We search among 11 crystals that contain sulfur for one with a minimum direct gap of 7.016 eV within 0.200 eV, computing one candidate at a time with GLLB-SC in GPAW. We take the crystal structures as relaxed with PBE and do not relax them again. The mean atomic mass is already known for every candidate. The table lists it:

```json
[
  {"candidate": "BaS2 (Cmmm)", "mean atomic mass (u)": 67.15},
  {"candidate": "MgZn2CdS4 (P3m1)", "mean atomic mass (u)": 49.46},
  {"candidate": "BeS (wurtzite)", "mean atomic mass (u)": 20.54},
  {"candidate": "Mg3Zn3TeSe3S2 (P31m)", "mean atomic mass (u)": 58.14},
  {"candidate": "MgZn3S4 (P3m1)", "mean atomic mass (u)": 43.59},
  {"candidate": "Li2S (antifluorite)", "mean atomic mass (u)": 15.31},
  {"candidate": "BiSbS3 (Cc)", "mean atomic mass (u)": 85.38},
  {"candidate": "Zn4TeSe2S (Pm)", "mean atomic mass (u)": 72.39},
  {"candidate": "HfSO (P2_13)", "mean atomic mass (u)": 75.52},
  {"candidate": "Zn2SeS (P-4m2)", "mean atomic mass (u)": 60.45},
  {"candidate": "MgZn2Hg3S6 (P3m1)", "mean atomic mass (u)": 79.10}
]
```

Among crystals that contain sulfur, a higher mean atomic mass has mostly gone together with a smaller minimum direct gap in earlier results, and the search makes use of this.

The search opens with BiSbS3. Its minimum direct gap is 2.766 eV.

Since the result is too low, we go to a lower mean atomic mass: MgZn2CdS4, at 49.46 u, gives 2.974 eV.

To raise the result, we pick Li2S, whose mean atomic mass is lower at 15.31 u. The calculation gives 6.952 eV.

This crystal matches the target of 7.016 eV, and the search stops after three runs.